The biaxial strain in the (001) plane at which Fe7Co (Im-3m) reaches the wanted density

The question was at which biaxial strain in the (001) plane the density of Fe7Co (Im-3m) reaches 8.13 g/cm³, to within 0.02 g/cm³. I've tried to answer it with PET-OMat-S calculations in UPET 0.3.1. We can run at -2.4, -1.2, 0, +1.2 and +2.4 %, but not at anything in between or beyond those.

To begin with I did a run at -1.2 % and got 8.24 g/cm³. So far the value had come out too high. As stretching a crystal usually lowers its density, the sensible next step was 0 %, and that run gave 8.13 g/cm³. That falls within the tolerance, so no further runs were needed.